The target is a film height of 11.167 Å for GeBiSbTe4 (single layer), with a tolerance of 0.010 Å. The setting varied is strain along a shortest lattice vector under uniaxial stress, and each point is calculated with SevenNet-l3i5 in SevenNet. Calculations are available only at -1.5, 0, +1.5 and +3 %.

Starting from 0 % gives 11.231 Å. With the value too high and only one point so far, the next calculation is placed at +1.5 %, which yields 11.165 Å. That matches the target of 11.167 Å within the tolerance, and the search stops here. Exactly 11.167 Å would lie at about +1.45 %, interpolated between the runs.